Calculations at the PBE level in VASP 6.6.1 are used here to find at which thickness of a film with (11-20) faces the density of states near the Fermi level of Al3Ni (R-3m) equals 0.45 states/eV per atom, within 0.01 states/eV per atom. Runs are possible only at the following settings: 4.3, 5.7, 7.2 and 8.6 Å.

A first run at 5.7 Å comes out at 0.54 states/eV per atom. As the value is above the target and the direction is not yet known, a run at 4.3 Å follows. The result is 0.66 states/eV per atom. Since the value moved the wrong way, 8.6 Å is tried next, with a result of 0.46 states/eV per atom. Here the result falls within the tolerance around the target 0.45 states/eV per atom, and the search ends.